Among 15 crystals that contain tin, we look for one with a volume per atom of 33.2 Å³, to within 0.9 Å³. Calculations use PET-MAD-S 1.6 in UPET, one candidate per run. Here are the candidates with their known mean atomic masses:

```
candidate               mean atomic mass (u)
Cd3Sn3B2C2 (P-6m2)                     73.90
GeSnO4 (Pmmm)                          42.56
Cs2GeSnBr2Cl4 (I4/mmm)                 75.88
GeSn (wurtzite)                        95.67
LiAg5Sn2 (Pm)                          97.96
SrSn2Sb2 (P-3m1)                      113.71
Ag3Au3Sn2 (R3m)                       143.99
TiPdSn (half-Heusler)                  91.00
ZnAl2SnN4 (Pm)                         36.76
Ti2SnC (P6_3/mmc)                      56.61
HfSnSe4 (P4/mmm)                      102.18
Zr2GeSn (P3m1)                         93.45
ZrTi2Zn2Sn2 (Fmmm)                     79.31
Ca2Sn (P6_3/mmc)                       66.29
CdSn2PbS4 (P4/mmm)                     85.66
```

Earlier results for crystals that contain tin show that those with a higher mean atomic mass mostly have a larger volume per atom. We use this to guide the choice.

1. First up is GeSnO4, which gives 10.8 Å³.
2. Because the result is too low, SrSn2Sb2 is calculated next. Its mean atomic mass of 113.71 u is higher, and it yields 33.7 Å³.

The result is close enough to 33.2 Å³, so we have found the crystal we were after.